Finding a crystal with the required density among crystals that contain cobalt

Problem: which of the 13 crystals that contain cobalt has a density of 11.0 g/cm³, to within 0.3 g/cm³? The density is calculated with PBEsol in VASP 6.6.1, one candidate at a time. For every candidate the mean atomic mass is known in advance:

```
candidate   structure  mean atomic mass (u)
CoSi             Pmmn                 43.51
FeCo3          P4/mmm                 58.16
Co3Ir5Mo8        Fmm2                119.09
MnCoNi5Au        Pmmm                 75.54
Ta2CoCu          Amm2                121.09
CoNi2Cu2Rh       P3m1                 67.72
HfCoNi2Si4         Pm                 58.39
Co2Ge            Pnma                 63.50
NaCoO2           Pmmn                 28.48
LaCoAgSi2       I-4m2                 72.38
Co3Ni7PdPt       Pmmm                 74.10
CoCu3          P4/mmm                 62.39
Co3Pd           P-6m2                 70.80
```

For crystals that contain cobalt, earlier results show the density is mostly higher where the mean atomic mass is higher. That points the way.

First, Ta2CoCu: 14.1 g/cm³.

Above target, so the next candidate has a lower mean atomic mass. This is MnCoNi5Au, at 75.54 u, giving 11.0 g/cm³.

That is close enough to the target, so this crystal is the answer.